## Selecting a crystal by its extinction coefficient at 193 nm from among crystals of space group Amm2

Which of the 11 crystals of space group Amm2 reaches an extinction coefficient at 193 nm of 0.4, within 0.1? The candidates are calculated in turn with r2SCAN, using VASP 6.6.1.

Values of the band gap from earlier calculations are available for all candidates and are listed below.

| candidate | band gap (eV) |
|---|---|
| Mg4GaInAg2S8 | 2.4 |
| AlAgSe2 | 0.0 |
| Zn2Cu4GeSnSe8 | 0.0 |
| In12FeOs3 | 0.5 |
| Zn2Cu4SiGeSe8 | 0.3 |
| Zr2TiNbN2 | 0.0 |
| Ba3CdO4 | 0.6 |
| Zr2HfTiN2 | 0.0 |
| Li8GeSnO8 | 3.9 |
| Ba3PbO4 | 2.2 |
| AlAgS2 | 0.3 |

In earlier results for crystals of space group Amm2, the band gap and the extinction coefficient at 193 nm mostly move in opposite directions: a larger band gap goes with a lower extinction coefficient at 193 nm. This is used to select the next candidate.

1. The search opens with Zr2HfTiN2. Its extinction coefficient at 193 nm is 1.9.
2. Too high. We move to a larger band gap and take Mg4GaInAg2S8, whose band gap is 2.4 eV. The result is 1.3.
3. This is too high, so a crystal with a larger band gap is chosen next: Li8GeSnO8, with a band gap of 3.9 eV. It gives 0.3.

With this value the target of 0.4 is met within the tolerance, and this crystal is taken as the one sought.